# Adjusting share of Cl replaced by Br to reach a chosen maximum zone-centre vibration frequency in Cs2CdPbCl6 (P4/mmm)

Aim of this series: the share of Cl replaced by Br giving Cs2CdPbCl6 (P4/mmm) a maximum zone-centre vibration frequency of 237.42 cm⁻¹ within 5.00 cm⁻¹, found from runs with PET-OMat-S in UPET. Settings available for the runs: 33.3, 50, 83.3 and 100 %. Nothing in between could be run.

Run 1 was made at 83.3 % and gave 159.48 cm⁻¹. Too low. With only one point the direction was not known, so a second run followed at 33.3 %, giving 249.39 cm⁻¹. Target bracketed by 33.3 % and 83.3 %. Next run at 50 %, in between: 221.96 cm⁻¹. No setting met the target of 237.42 cm⁻¹. The neighbouring settings 33.3 % and 50 % bracketed it, but neither result was within the tolerance. The closest was 33.3 %, with 249.39 cm⁻¹. A straight line between the two results reached the target at about 41 %.